**The biaxial strain in the (001) plane at which Sr2ZrHfO6 (P4/mbm) attains a given volume per atom**

The biaxial strain in the (001) plane is sought at which Sr2ZrHfO6 (P4/mbm) has a volume per atom of 13.8 Å³, within 0.1 Å³, using calculations with PET-OMAD-S in UPET. No settings other than -2.4, -1.2, 0, +1.2 and +2.4 % were accessible to the calculations.

A first calculation at 0 % gives 13.6 Å³.

The value so far is too low. Since stretching a crystal usually gives it more volume, the next setting is +1.2 %, which gives 13.8 Å³. The result meets the target of 13.8 Å³ within the tolerance, so the search stops here.